We look for the strain along [001] under uniaxial stress at which CuAg2Sn (Pmm2) has a transverse strain of 0.400 % (to within 0.040 %), using PBEsol in VASP. Runs can be performed at -1, -0.5, +0.5 and +1 %, but not at any intermediate setting.

Starting at +0.5 %, we obtain -0.196 %.
The result so far is too low. Since a crystal that is stretched in one direction usually shrinks across it, we move to -0.5 %, which gives 0.200 %.
A linear estimate from the last two results points to about -1.01 %, so we run at -1 % and obtain 0.407 %.
That result meets the target of 0.400 % within the tolerance, and we stop after three runs.